Aim of these runs: find the pressure at which the volume per atom of CaC2 (I4/mmm) comes to 14.93 Å³ within 0.10 Å³. Method: PET-MAD-S 1.6, program: UPET. My calculations are restricted to 0, 5, 10 and 15 GPa, so the answer has to come from those runs.

First run at 10 GPa: 14.02 Å³.

Pressure lowers the volume per atom. With the current value too low, that points me to 5 GPa, and the run there gives 14.92 Å³.

Close enough to 14.93 Å³. I stop the search after two runs.